We looked for a crystal with a band gap of 1.8 eV, within 0.2 eV, among 10 crystals of three elements. Each candidate was calculated in turn with HSEsol in VASP. The crystal structures had been relaxed beforehand with PBEsol. The mean atomic mass of each candidate was already known and is listed in the following table.

| candidate | mean atomic mass (u) |
|---|---|
| Ga2InP3 (P3m1) | 57.9 |
| AlGa3Sb4 (Cc) | 90.4 |
| GaInS3 (R3c) | 56.1 |
| CoSbS (P2_13) | 70.9 |
| CdHgS2 (P-4m2) | 94.3 |
| BaRuO3 (cubic perovskite) | 57.3 |
| Ca3GeO (Imma) | 41.8 |
| KMgF3 (cubic perovskite) | 24.1 |
| MgMoO4 (Cmcm) | 30.7 |
| AlInO3 (R-3) | 38.0 |

Among crystals of three elements, a higher mean atomic mass had mostly gone with a smaller band gap in earlier results. The choice of candidates followed this trend.

1. The first crystal calculated was AlGa3Sb4. Its band gap came out at 1.0 eV.
2. Too low a value led to CoSbS, whose mean atomic mass of 70.9 u was lower. The calculation gave 1.3 eV.
3. A linear estimate from the last two results placed the target near a mean atomic mass of 38.4 u. The closest remaining candidate was AlInO3, with 38.0 u, which gave 4.2 eV.
4. A straight line through the two most recent results met the target at a mean atomic mass of about 65.2 u. Since Ga2InP3 came nearest with 57.9 u, it was taken next and gave 1.8 eV.

This result met the target of 1.8 eV within the tolerance, so the crystal sought had been identified after four runs.